To find out which pressure gives RbK2BiCl6 (Fm-3m) a band gap of 3.104 eV, within 0.020 eV, we carry out a series of LDA calculations in VASP. Before these calculations, all structures were relaxed with PBEsol. Calculations are available only at the following settings: 0, 1.5, 3 and 4.5 GPa.

The first run, at 0 GPa, gives 3.474 eV.

Starting at the limit of the range, the first run gave too high a value. The remaining settings all lie on one side of it. Of these, 1.5 GPa comes next. Its run gives 3.353 eV.

From a linear estimate based on the last two runs, the target should be reached near 4.6 GPa. The closest setting we can use is 4.5 GPa, and it yields 3.104 eV.

With that, the target is met within the tolerance, and the search ends.